# Finding a crystal with a given maximum zone-centre phonon frequency without LO shift among crystals that contain silver

This example searches among 12 crystals that contain silver. The goal is a maximum zone-centre phonon frequency without LO shift of 193.39 cm⁻¹, within 10.00 cm⁻¹. Each run calculates one candidate with r2SCAN in the unnamed plane-wave code. From earlier calculations, each candidate has a known mean nearest-neighbour distance. The table gives them.

| candidate | mean nearest-neighbour distance (Å) |
|---|---|
| AgGaS2 (P3m1) | 2.4441 |
| CdAg2SnTe4 (I-42m) | 2.7924 |
| AgPt3 (Cu3Au type) | 2.8062 |
| Cu2AgIr (P3m1) | 2.5835 |
| La2MgCdAg4 (P4/mmm) | 3.1190 |
| CuAgCl2 (P3m1) | 2.3527 |
| Ag5PS4Cl2 (Amm2) | 2.3420 |
| TlAgTe (P4/nmm) | 3.1007 |
| AlAg2BS4 (I-4) | 2.1372 |
| CuAg (WC type) | 2.7129 |
| Cu2AgSn (P-6m2) | 2.5399 |
| GaAgHg2Te4 (I-42m) | 2.7142 |

What do earlier results tell us? For crystals that contain silver, the maximum zone-centre phonon frequency without LO shift is mostly lower when the mean nearest-neighbour distance is larger. We pick candidates with this in mind.

We start with CuAgCl2. The result is 260.49 cm⁻¹. We are too high. A crystal with a larger mean nearest-neighbour distance should help. AgGaS2 has 2.4441 Å and gives 367.21 cm⁻¹. The value for AgGaS2 went away from the target. The mean nearest-neighbour distance is clearly not the only factor. The search continues. We are too high. A crystal with a larger mean nearest-neighbour distance should help. CdAg2SnTe4 has 2.7924 Å and gives 181.99 cm⁻¹. We are too low. A crystal with a smaller mean nearest-neighbour distance should help. GaAgHg2Te4 has 2.7142 Å and gives 191.97 cm⁻¹. This crystal meets the target of 193.39 cm⁻¹. We stop after four runs.